# A survey of films that contain germanium in search of a wanted ionisation energy

Suppose we need a crystal with an ionisation energy of 8.1 eV, within 0.1 eV, from a set of 10 films that contain germanium. Calculations with revPBE in SIESTA are done for one candidate after another. These calculations start from structures previously relaxed with PBEsol.

Earlier calculations give the band gap for every candidate, as listed in the following table.

| candidate | crystal structure | film | band gap (eV) |
|---|---|---|---|
| CdGeP2(110) | I-42d | 10.1 Å | 0.977 |
| Si4GeC3(010) | Cm | 6.4 Å | 0.639 |
| ZnBeGeSnP4(100) | I-4 | 13.5 Å | 0.151 |
| MgGeO3(100) | C2/m | 18.5 Å | 2.998 |
| Si3Ge(010) | Cc | 6.7 Å, H-capped | 0.649 |
| GeTe(11-20) | R3m | 12.5 Å | 0.631 |
| TiGe2O6(001) | C2 | 11.6 Å | 3.484 |
| Si2Ge3Sn(11-20) | P3m1 | 4.1 Å, H-capped | 2.196 |
| SiGeO4(001) | P-42_1m | 5.6 Å | 2.827 |
| Si2GeC(100) | Pmn2_1 | 10.1 Å | 0.298 |

Earlier results help here. Among films that contain germanium, those whose band gap is larger mostly have an ionisation energy that is higher, and this guides the choice.

A first calculation for CdGeP2(110) yields an ionisation energy of 5.2 eV.

The result is too low. Following the rule of thumb, we pick TiGe2O6(001), which has a larger band gap of 3.484 eV, and obtain 8.1 eV.

The result agrees with 8.1 eV within the tolerance, so this is the crystal that was sought.